Screening crystals that contain nitrogen for a chosen Debye temperature

I looked among 11 crystals that contain nitrogen for a Debye temperature of 290.47 K, within 10.00 K. The Debye temperature was calculated for one candidate after another, with PBE in VASP. Below, each candidate is listed with its known mean atomic mass.

\begin{tabular}{lr}
\hline
candidate & mean atomic mass (u) \\
\hline
Al2PN (P-4m2) & 24.7 \\
YInN2 (P4/nmm) & 57.9 \\
GaN (zinc blende) & 41.9 \\
Ti3TlN (Pm-3m) & 72.4 \\
Ti3CN2 (P-3m1) & 30.6 \\
TaN (P-62m) & 97.5 \\
TcN (NiAs type) & 55.5 \\
AlGaPN (R3m) & 35.4 \\
SrAgN (P4\_2/mmc) & 69.8 \\
InAlN2 (R3m) & 42.5 \\
In2PN (Pmc2\_1) & 68.7 \\
\hline
\end{tabular}

I relied on a trend seen in earlier results for crystals that contain nitrogen: where the mean atomic mass is higher, the Debye temperature mostly falls.

A first run for Al2PN gives 637.29 K.

Since the result is too high, the next candidate has a higher mean atomic mass. I chose In2PN (68.7 u), which gives 313.75 K.

A straight line through the last two results puts the target at a mean atomic mass of about 71.9 u. Of the remaining candidates, Ti3TlN comes nearest, at 72.4 u. It gives 292.43 K.

This crystal meets the target of 290.47 K, and I ended the search here.